## Screening of crystals that contain cadmium for a specified minimum direct gap

The task is to find which of 13 crystals that contain cadmium has a minimum direct gap of 1.26 eV, to within 0.10 eV. The minimum direct gap is calculated for one candidate at a time with PW91 in VASP. Before these calculations, all structures had been relaxed using PBE. Known values of mean atomic mass for the candidates are as follows.

| candidate | mean atomic mass (u) |
|---|---|
| CsCdBr3 (P6_3/mmc) | 97.01 |
| CdHg5S6 (C2) | 108.98 |
| CdF2 (fluorite) | 50.14 |
| V2Cd2O7 (C2/m) | 39.88 |
| CdPb4Te2Se3 (Cm) | 143.33 |
| MgCdO2 (P4/mmm) | 42.18 |
| CdSO4 (Pmn2_1) | 34.74 |
| CaCdCo4O8 (F-43m) | 36.87 |
| CaCd2As2 (P-3m1) | 82.95 |
| CdHg5Te6 (C2) | 156.75 |
| MgCdTe2 (P3m1) | 97.98 |
| Ca2Cd2SbAsI2 (Fmm2) | 94.43 |
| Cd2P2O7 (C2/m) | 36.25 |

In crystals that contain cadmium, earlier calculations show the minimum direct gap tending to be smaller when the mean atomic mass is higher. Candidates are chosen with this in mind.

MgCdO2 was calculated first and gives 1.92 eV.

Being too high, this points towards a higher mean atomic mass. The candidate CdF2, with a mean atomic mass of 50.14 u, gives 3.45 eV.

Contrary to the rule of thumb, CdF2 took the value further from the target, which shows that more than the mean atomic mass is involved. Since the value is too high, the search moves to a higher mean atomic mass and takes CdPb4Te2Se3 (143.33 u), which yields 0.68 eV.

The value falls short of the target. We therefore moved to CdHg5S6, whose mean atomic mass is lower at 108.98 u, and obtained 1.29 eV.

This crystal meets the requirement, and no further candidates need checking.